## Search among films with (010) faces for a given maximum atomic spin moment

The question is which of 9 films with (010) faces reaches a maximum atomic spin moment of 2.701 μB, within 0.100 μB. Each candidate is calculated in turn, with LDA in SIESTA 5.4.2.

Table: density of states near the Fermi level for each candidate, from earlier calculations.

| candidate | crystal structure | film | DOS within 0.2 eV of the Fermi level (states/eV per atom) |
|---|---|---|---|
| Li2CuO2(010) | Immm | 3.6 Å | 0.13 |
| TiVO4(010) | Cmmm | 12.9 Å | 0.39 |
| Fe2Co3W(010) | – | 12 Å, W at the surface | 1.32 |
| V3Mo3S2O10(010) | – | 10 Å, S at the surface | 0.82 |
| MnFe2Co3(010) | – | 12 Å, Mn at the surface | 1.21 |
| FeCoNi(010) | Imm2 | 3.5 Å | 1.57 |
| FeNiPd(010) | Imm2 | 3.5 Å | 1.39 |
| Fe2Co3Mo(010) | – | 12 Å, Mo at the surface | 1.37 |
| FeCo(010) | – | 12 Å, Fe at the surface | 1.09 |

For films with (010) faces, earlier results link density of states near the Fermi level and maximum atomic spin moment. A higher density of states near the Fermi level mostly comes with a larger maximum atomic spin moment. The choice below follows this.

First candidate: FeNiPd(010). Its maximum atomic spin moment comes out at 3.100 μB.

The result is too high. Next is a crystal with a lower density of states near the Fermi level: MnFe2Co3(010), with 1.21 states/eV per atom. It gives 3.024 μB.

A straight line through the last two results puts the target at a density of states near the Fermi level of about 0.45 states/eV per atom. Of the candidates left, TiVO4(010) comes nearest with 0.39 states/eV per atom, and it gives 1.011 μB.

A linear estimate places the target near a density of states near the Fermi level of 1.08 states/eV per atom. The next candidate is FeCo(010) (1.09 states/eV per atom), the closest of those remaining, with a result of 2.735 μB.

It meets the target of 2.701 μB within the tolerance. The search stops after four runs.